### Crystals that contain tantalum: selection by minimum direct gap

A search was made among 9 crystals that contain tantalum for a minimum direct gap of 3.935 eV, within 0.100 eV, with each candidate calculated in turn using revPBE in GPAW. Structural relaxation had been carried out separately, with PBEsol, prior to these calculations. The table below gives the known mean atomic mass of each candidate.

\begin{tabular}{lrr}
\hline
candidate & structure & mean atomic mass (u) \\
\hline
Li2TaNbO6 & C2 & 38.37 \\
TaNbN2 & Imm2 & 75.47 \\
KLiTa2O6 & R3 & 50.39 \\
ScTaO4 & P-4m2 & 48.32 \\
TaNbAl2S8 & C2 & 48.69 \\
Ta2O5 & C2/m & 63.13 \\
TaNbO5 & I4mm & 50.55 \\
LaMg2TaO6 & R-3 & 46.45 \\
TaAlO4 & P2/c & 45.32 \\
\hline
\end{tabular}

Earlier work on crystals that contain tantalum had shown a general tendency for a higher mean atomic mass to accompany a smaller minimum direct gap, and the search followed this tendency. Starting with TaNbN2, the calculation gave 0.672 eV. As the value fell short of the target, the next candidate was ScTaO4, whose mean atomic mass was lower at 48.32 u. The result was 3.005 eV. The value lay below the target, so the search moved to a lower mean atomic mass. For Li2TaNbO6, with 38.37 u, the calculation gave 3.897 eV. With this result the search was complete, as the crystal met the target.